Which biaxial strain in the (001) plane brings the density of AlGaIn2N4 (Pc) to 5.72 g/cm³, within 0.01 g/cm³? Calculations with PBE, carried out in CP2K, settle this. The available runs are limited to -1.6, -0.8, 0, +0.8 and +1.6 %.

A first calculation at 0 % gives 5.86 g/cm³. At this stage the value is too high. Because stretching a crystal usually lowers its density, the search moves to +0.8 %. The result is 5.79 g/cm³. The last two runs define a straight line. It meets the target at roughly +1.60 %, so the next run is at +1.6 %. The value is 5.72 g/cm³. The result falls within the tolerance around the target. The search is complete after three runs.